Looking among 14 crystals that contain carbon for an estimated Vickers hardness of 28.1 GPa within 0.7 GPa. Estimated Vickers hardness is calculated for one candidate at a time, with PBE in VASP 6.6.1. The volume per atom of each candidate is known from earlier calculations.

```
candidate  structure  volume per atom (Å³)
GeSiC2         I-42d                  11.3
SiC         wurtzite                  10.5
Si4GeC5        I-4m2                  10.8
Si5SnC6         P3m1                  11.4
Si4SnC5        I-4m2                  11.5
GeC7           P-43m                   7.2
Si3GeC4        P-43m                  10.9
Si7C           P-43m                  17.5
Ge5C3          P-43m                  14.8
SiC           P6_3mc                  10.5
SiSn3C4        P-43m                  14.7
Si4GeC3        P-43m                  12.9
Si3C5          P-43m                   9.3
SnC7           P-43m                   8.1
```

Among crystals that contain carbon, a larger volume per atom has mostly gone with a lower estimated Vickers hardness in earlier results. The choice follows this.

Run 1 is GeC7, with estimated Vickers hardness at 47.0 GPa.

This is too high, so a crystal with a larger volume per atom is taken next: Si4GeC3, whose volume per atom is 12.9 Å³. It gives 16.3 GPa.

By a straight line through the last two points, the target lies near 10.7 Å³ in volume per atom. Si4GeC5 (10.8 Å³) is nearest and gives 26.8 GPa.

The result is too low, so SiC (wurtzite) follows, its volume per atom smaller at 10.5 Å³. Result 27.9 GPa.

This is the crystal sought, found after four runs.